**Finding the biaxial strain in the (0001) plane that gives ZnCd2Te2Se (P3m1) a desired density**

To find out which biaxial strain in the (0001) plane gives ZnCd2Te2Se (P3m1) a density of 5.792 g/cm³, within 0.008 g/cm³, we carry out a series of PET-OMAD-S calculations in UPET 0.3.1. Calculations are available only at the following settings: -0.75, 0, +0.75 and +1.5 %.

A first calculation at 0 % yields 5.743 g/cm³. The value so far is too low. Since stretching a crystal usually lowers its density, the next setting to try is -0.75 %, which gives 5.796 g/cm³. Since this agrees with 5.792 g/cm³ within the tolerance, the search is complete after two runs.